**Finding the share of Sc replaced by Y that gives Sc3In2N5 (Immm) the wanted lattice parameter b**

Goal: find the share of Sc replaced by Y at which Sc3In2N5 (Immm) has a lattice parameter b of 4.78 Å, give or take 0.01 Å. Method: PBE in Quantum ESPRESSO. For this check, the available settings are 0, 33.3, 66.7 and 100 %, so the answer has to come from one of those.

The first calculation, at 100 %, gives 4.88 Å.

The value from the first run is too high, and that run used the end setting of the range. So the only settings worth trying are on the opposite side. With 66.7 % the result is 4.78 Å.

That meets the target of 4.78 Å within the tolerance. The search is finished.